A search over crystals of four elements for a given effective electron mass

Using PBEsol in VASP, the effective electron mass of 16 crystals of four elements is calculated one at a time until one comes to 0.09 mₑ, within 0.02 mₑ.

Earlier calculations give the band gap for every candidate, as follows:

```
candidate,structure,band gap (eV)
MgCdTeSe,Pmm2,1.149
Sc4InBN6,Cm,1.181
LaGaAu2O4,C2/m,0.949
Na5AlSe2S2,P2_1,2.321
Mg4TeSeS2,P-4m2,1.529
Mg4SiSnO8,I-4,2.818
Li2TaSbO6,R-3,3.046
TaPbSbO6,F-43m,2.776
Sr2NbSbO6,I4/m,1.161
Ca6As2Br3Cl3,Pmmm,1.524
Ca2HfGeO6,P4/mmm,2.434
Zn2CdHgS4,Pm,0.754
CaHf2PbO6,Pmm2,3.250
RbLiNb2O6,R32,1.740
MgZn2Cd3Te6,P31m,1.052
Si3Ge2SnN8,Cc,2.734
```

The choice was guided by earlier results for crystals of four elements, where those with a larger band gap mostly had a larger effective electron mass.

The first candidate was MgCdTeSe, with an effective electron mass of 0.12 mₑ. That is too high, so the next candidate has a smaller band gap: MgZn2Cd3Te6, with 1.052 eV. It gave 0.09 mₑ. That matches the target of 0.09 mₑ within the tolerance, so this is the crystal I was looking for. It took two runs to find it.